Calculations with MACE-MPA-0, performed in MACE, are used to determine the biaxial strain in the (001) plane at which CrW2MoC4 (Pmm2) attains a density of 12.042 g/cm³, to within 0.010 g/cm³. The set of settings at which calculations were possible is limited to -1.5, -1, -0.5 and 0 %.

Calculated at 0 %, the value is 11.819 g/cm³. At this stage the result is too low. It is known that stretching a crystal usually lowers its density, and the search therefore moves to -0.5 %. This setting gives 11.893 g/cm³. On a linear estimate from the last two points, the target should be reached at roughly -1.51 %. At -1.5 %, the nearest setting available, the calculation gives 12.043 g/cm³. This value meets the target of 12.042 g/cm³ within the tolerance, so no further runs are required.